**Finding the pressure that gives Ni4Si3Ge (Pm) a chosen volume per atom**

Which pressure gives Ni4Si3Ge (Pm) a volume per atom of 12.4 Å³, within 0.1 Å³? To find out, we calculate the volume per atom with PBE in CP2K at several settings. Only the settings 0, 4, 8 and 16 GPa are open to calculation, and no values in between can be tried.

The search opens with a run at 0 GPa, which gives 12.7 Å³.
So far the value is too high. Physics gives a clear hint here: pressure lowers the volume per atom. Following that hint, we move to 8 GPa and obtain 12.1 Å³.
The last two points, joined by a straight line, reach the target at about 4.0 GPa. At 4 GPa, the nearest setting, the result is 12.4 Å³.
This result lies within the tolerance, which completes the search.